Screening of antimony-doped crystals for a target substitution energy

Using the unnamed code and PBEsol, the substitution energy of 8 antimony-doped crystals is calculated one candidate at a time until a value of 6.75 eV within 0.20 eV is found. Earlier calculations give the distance to the site's neighbours of every candidate, as listed in the following table.

| candidate | crystal structure | defect | mean distance to neighbours (Å) |
|---|---|---|---|
| UOs2Si2 | I4/mmm | Sb-doped, cell of 40 atoms | 2.5595 |
| Cu2HgSnTe4 | I-42m | Sb-doped, cell of 32 atoms | 2.8595 |
| ZrN | rock salt | Sb-doped, cell of 32 atoms | 2.3047 |
| LiInSe2 | I4_1/amd | Sb-doped, cell of 32 atoms | 2.9443 |
| ZnSiP2 | I-42d | Sb-doped, cell of 32 atoms | 2.5457 |
| SnPb4TeSe4 | Cm | Sb-doped, cell of 30 atoms | 2.9186 |
| NbN | WC type | Sb-doped, cell of 36 atoms | 2.3740 |
| MgSiO3 | R-3 | Sb-doped, cell of 40 atoms | 2.0860 |

The choice is guided by earlier results for antimony-doped crystals, in which a larger distance to the site's neighbours mostly came with a lower substitution energy. The first candidate is Sb-doped UOs2Si2, with a calculated substitution energy of 2.20 eV. A smaller distance to the site's neighbours is sought because the last value is too low. The candidate Sb-doped MgSiO3 (2.0860 Å) is taken and gives 6.69 eV. The crystal sought is thereby found, and no further candidates are examined.